**Searching over the strain along [100] under uniaxial stress for a wanted density in WMoN2 (Pmm2)**

At which strain along [100] under uniaxial stress does the density of WMoN2 (Pmm2) reach 12.70 g/cm³, within 0.01 g/cm³? Calculations with vdW-DF-cx in SIESTA should answer this. The choice is limited to -1.5, -0.75, 0, +0.75 and +1.5 %. Settings in between can't be run.

Run one is at 0 % and yields 12.60 g/cm³. The value so far is too low. Since stretching a crystal usually lowers its density, the next setting to try is -0.75 %. It gives 12.65 g/cm³. A straight line through the last two runs reaches the target at about -1.50 %. The nearest available setting is -1.5 %, which gives 12.70 g/cm³. That matches 12.70 g/cm³ within the tolerance, so no more runs are needed.